## Locating a specified Young's modulus among crystals that contain beryllium

Among 14 crystals that contain beryllium, the search looks for one with a Young's modulus of 135.95 GPa, within 3.00 GPa. Each candidate is calculated separately with PET-MAD-S 1.6 in UPET 0.3.1.

Values of the volume per atom, known from earlier calculations, are available for every candidate:

```
candidate,volume per atom (Å³)
Zn3Be2Te4Se (Imm2),24.9
LiBe2Ge2 (P4/nmm),14.4
BaBeS4 (P2_1/c),22.0
BeSiN2 (Pca2_1),8.5
Mg2BeCd4Se7 (R3m),26.4
BeSnP2 (I-42d),19.9
Zn3BeSeS3 (R3m),19.0
Be5TeS4 (I-4m2),15.9
BeCdSeS (Pmm2),20.8
Zn2BeSeS2 (Imm2),18.7
Be2SiSnAs4 (I-4),20.6
BeAg2PbS4 (I-42m),22.0
Be4CdSe4S (Imm2),18.6
BeHgSn2As4 (I-4),25.2
```

Earlier results for crystals that contain beryllium show that those with a larger volume per atom mostly have a lower Young's modulus. The search uses this to choose the next candidate.

The first candidate is Be4CdSe4S, with a Young's modulus of 107.85 GPa. The result lies below the target. Next is Be5TeS4, whose volume per atom of 15.9 Å³ is smaller, and the calculation gives 137.88 GPa. This crystal is the one that was looked for, and the search ends after two runs.